Our goal is a crystal with an effective hole mass of 1.293 mₑ, within 0.080 mₑ, among 12 crystals of three elements. With mBJ in VASP 6.6.1, we calculate one candidate at a time until we find one. Before these calculations, all structures were relaxed with a different method, r2SCAN.

The table below lists the minimum direct gap of every candidate, taken from earlier calculations.

| candidate | structure | minimum direct gap (eV) |
|---|---|---|
| ScAlO3 | P6_3/mmc | 5.85 |
| ZnCd4Se5 | I-4m2 | 2.00 |
| BiVO4 | Cmmm | 0.54 |
| LiNbO3 | R-3c | 3.43 |
| Ga5InN6 | R3 | 2.51 |
| InAg7O4 | R-3m | 1.05 |
| LiTaO3 | R-3c | 4.78 |
| HfPbO3 | I4/m | 3.50 |
| AlInO3 | R3c | 4.27 |
| Zn4TeSe3 | P3m1 | 1.85 |
| In2AsP | Pm | 1.00 |
| HfZnN2 | I4_1/amd | 2.96 |

Since earlier results for crystals of three elements show that those with a larger minimum direct gap mostly have a larger effective hole mass, we let the minimum direct gap guide our choice. As a first candidate we take InAg7O4, which gives 0.409 mₑ. That falls short of the target, so we move to Ga5InN6, which has a larger minimum direct gap of 2.51 eV. The calculation gives 0.535 mₑ. Because the value is below the target, we look for a larger minimum direct gap and take HfPbO3 (3.50 eV). Its result is 1.341 mₑ. This is the crystal we wanted, found after three runs.